Finding the pressure that gives ZrH2 (I4/mmm) a chosen electron mean free path at 300 K

At which pressure does the electron mean free path at 300 K of ZrH2 (I4/mmm) come to 18.4 nm? The tolerance is 0.3 nm. To answer this, I ran PBEsol calculations in the unnamed code. We were limited to runs at 0, 4, 8 and 16 GPa.

The first calculation is at 16 GPa. The result is 23.1 nm. A value above the target at the end of the range leaves only one direction open. The run with 4 GPa comes next and gives 18.4 nm. This value is close enough to 18.4 nm. No further runs are needed.